## Biaxial strain in the (0001) plane as a route to a target strain normal to the plane in SnSeS (P3m1)

For SnSeS (P3m1), the aim is a strain normal to the plane of −1.68 %, within 0.20 %, and the biaxial strain in the (0001) plane needed for it is sought through calculations with PBE+D3(BJ) in GPAW. Runs could be performed at -1.6, -0.8, +0.8 and +1.6 % and at no other settings.

The search begins at +0.8 %, which gives −0.85 %. Here the value was too high, and a crystal that is stretched in a plane usually gets thinner across it. The next setting chosen on that basis was +1.6 %, giving −1.74 %. The result falls within the tolerance, which concluded the search.